Which of 10 crystals of space group P3m1 has a mean nearest-neighbour distance of 2.4704 Å, within 0.0300 Å? To answer this, the mean nearest-neighbour distance is calculated candidate by candidate at the r2SCAN level using GPAW. The table below lists the previously known mean atomic mass of each candidate.

| candidate | mean atomic mass (u) |
|---|---|
| Ge2Sn5C3 | 77.5 |
| Al3In3PN5 | 43.9 |
| Si2Pb | 87.8 |
| CdGeAsN | 68.5 |
| HgPbSeS | 129.7 |
| Ge3Sn2C3 | 61.4 |
| CuPt | 129.3 |
| Cd5HgTe3S3 | 103.5 |
| In2SbP | 95.6 |
| In3SbAs2 | 102.7 |

Previous results for crystals of space group P3m1 reveal a positive correlation: those with a higher mean atomic mass mostly exhibit a larger mean nearest-neighbour distance. This informs the order of evaluation.

The initial calculation, for HgPbSeS, returns a mean nearest-neighbour distance of 2.6960 Å.

As this exceeds the target, a crystal with a lower mean atomic mass is chosen next: Cd5HgTe3S3, with 103.5 u, which gives 2.6210 Å.

Joining the two most recent results with a straight line indicates a mean atomic mass of roughly 50.9 u. Al3In3PN5, at 43.9 u, is the closest remaining choice and returns 2.0042 Å.

A straight line through the last two results places the target at a mean atomic mass of about 88.9 u. Of the remaining candidates, Si2Pb (87.8 u) comes closest and gives 2.4783 Å.

This crystal therefore meets the criterion of 2.4704 Å, and the search concludes after four runs.